Search over the biaxial strain in the (0001) plane for a target in-plane stress of AlAg (WC type)

The question addressed here was at which biaxial strain in the (0001) plane the in-plane stress of AlAg (WC type) would equal -1.64 GPa to within 0.20 GPa. It was answered with LDA calculations in VASP. The grid of settings comprised -1.6, -0.8, +0.8 and +1.6 % only.

Starting at -1.6 %, we obtained -2.87 GPa. Because more stretching needs more tensile stress, and the result up to that point was too low, +0.8 % was chosen next. It gave 1.08 GPa. The straight line through the previous two runs crossed the target at about -0.85 %. At -0.8 %, the setting nearest to this, the value was -1.54 GPa. The result met the target of -1.64 GPa within the tolerance, so no further runs were made.